Finding the pressure that gives CoSi2 (fluorite) the wanted mean nearest-neighbour distance

The goal is a mean nearest-neighbour distance of 2.2937 Å for CoSi2 (fluorite), with a tolerance of 0.0010 Å, and the setting we vary is the pressure. Each run is a PET-OMat-S calculation in UPET. The set of possible runs is limited to 0, 2, 4 and 8 GPa.

So first we try 4 GPa. That gives 2.3059 Å.

The value so far is too high. We know that pressure usually brings the atoms closer together, so the next setting should lie on the side that corrects this. That points to 8 GPa, which gives 2.2931 Å. That meets the target of 2.2937 Å within the tolerance. The search took two runs in total.